The question here is which of 8 crystals of space group Amm2 has a band gap of 1.9 eV, to within 0.1 eV. We calculate the band gap for one candidate at a time with MVS in VASP 6.6.1. The crystal structures were relaxed beforehand with r2SCAN. The table below gives the mean atomic mass of each candidate, which is already known.

```
candidate    mean atomic mass (u)
HfSi3C4                     38.85
TiSi3C4                     22.52
Al2Ga2SbAs3                 67.49
ZrSi3C4                     27.94
Al2Ga2SbP3                  51.01
TaMoSi2Ge2                  79.72
Al2Ga2SbN3                  44.65
WMoSi2Ge2                   80.20
```

In earlier work on crystals of space group Amm2, the band gap has generally been smaller where the mean atomic mass is higher, so we pick candidates with that in mind.

A first calculation, for Al2Ga2SbAs3, yields a band gap of 1.3 eV.

The result is too low. Choosing a lower mean atomic mass, we take Al2Ga2SbP3, whose mean atomic mass is 51.01 u, and get 1.0 eV.

Against the rule of thumb, Al2Ga2SbP3 ends up further from the target. The mean atomic mass is therefore only part of the picture, and the search continues. Since the value is too low, a crystal with a lower mean atomic mass comes next. That is TiSi3C4, at 22.52 u, and it yields 1.9 eV.

That matches the target of 1.9 eV, and the search stops after three runs.